## Finding the strain along [100] under uniaxial stress that gives LiVAsO5 (Pnma) a target volume per atom

I searched for the strain along [100] under uniaxial stress at which the volume per atom of LiVAsO5 (Pnma) comes to 11.88 Å³, with a tolerance of 0.01 Å³, running SevenNet-0 in SevenNet. My runs are limited to -0.75, 0, +0.75 and +1.5 %, with nothing in between.

First I tried 0 %. That gives 11.92 Å³. At this point the value is too high. Since stretching a crystal usually gives it more volume, I moved to -0.75 %, which gave 11.88 Å³. Since this is within the tolerance, I ended the search here.